Finding the share of Hg replaced by Zn that gives MgCdHg2Te4 (Pmm2) a wanted lattice parameter c

The aim is to find the share of Hg replaced by Zn at which MgCdHg2Te4 (Pmm2) has a lattice parameter c of 6.457 Å, to within 0.008 Å. Runs are made with PBE in VASP 6.6.1. The calculations are limited to 0, 25, 50, 75 and 100 %, and no other settings are possible.

Run 1 is at 25 %. It gives 6.530 Å.

This is too high, and one run does not show which way to go, so a second run is made at 0 %. It gives 6.580 Å.

The linear estimate from the last two runs is about 62 %. The nearest setting that can be used is 50 %. It gives 6.475 Å.

The last step went the right way but not far enough, so the next run is at 100 %, further on. It gives 6.421 Å.

A straight line through the last two runs reaches the target at about 67 %. The nearest available setting is 75 %, which gives 6.452 Å.

Since this lies within the tolerance, the setting is accepted and the search ends.